This search finds the strain along [001] under uniaxial stress that brings the transverse strain of Ta3NbSe16I2 (F222) to -0.13 %, with a tolerance of 0.03 %. All runs were done with PBEsol in VASP 6.6.1. Keep in mind that the calculations are available at -2, -1, +1 and +2 % and at no other settings.

The first run, at -2 %, gives 0.32 %.

The current value is too high, and a crystal that is stretched in one direction usually shrinks across it. This points to -1 % as the next setting. The run gives 0.15 %.

The last two runs suggest, by a straight line, a setting of about +0.6 %. At +1 %, the closest available, the result is -0.15 %.

That result is close enough to the target, and the search ends.